This run series determines the share of S replaced by Te at which the lattice parameter a of MoS2 (R3m) reaches 3.54 Å, within 0.02 Å. Each run is an r2SCAN+rVV10 calculation in VASP. Calculations are restricted to the settings 0, 12.5, 62.5, 75 and 100 %.

At 75 %, the first run gives 3.44 Å. Since the value is too low, the setting has to change. Which way to change it is unknown after one run. The run at 100 % gives 3.55 Å. The result matches the target of 3.54 Å within the tolerance. No further runs are needed.